## Strain along [010] under uniaxial stress needed for a given band gap of GaInSeS2 (Cmc2_1)

The question is at which strain along [010] under uniaxial stress the band gap of GaInSeS2 (Cmc2_1) reaches 2.38 eV, within 0.01 eV. Calculations with HSE06+D3(BJ) in the unnamed code answer it. Runs are available only at -2.25, -1.5, -0.75 and 0 %.

The first setting is 0 %. It gives 2.44 eV. The starting setting was the most extreme one available. Its value exceeded the target. Settings on the far side do not exist, so the search moved the other way. With -0.75 %, the value is 2.41 eV. The last two runs, joined by a straight line, point to about -1.50 %. The next run is at -1.5 %, the nearest setting. It gives 2.38 eV. The target of 2.38 eV is reached within the tolerance. The search ends here after three runs.

All runs are listed below in the order they were made.

| strain (%) | band gap (eV) |
|---|---|
| 0 | 2.44 |
| -0.75 | 2.41 |
| -1.5 | 2.38 |